We searched for the strain along [001] under uniaxial stress at which the maximum zone-centre phonon frequency without LO shift of BN (Fmm2) equals 1273 cm⁻¹ to within 6 cm⁻¹. All runs used GFN1-xTB as implemented in tblite. No setting other than -3, -2, -1 and 0 % is accessible to the calculations.

The initial run at 0 % resulted in 1255 cm⁻¹.

Starting at the limit of the range, the first run gave too low a value. The remaining settings all lie on one side of it. Of these, -1 % comes next. Its run gives 1284 cm⁻¹.

The search ends without a suitable setting. The neighbouring settings -1 % and 0 % bracket the target of 1273 cm⁻¹. Both results lie outside the tolerance. The nearer result is 1284 cm⁻¹, obtained at -1 %. Linear interpolation places the target at about -0.6 %.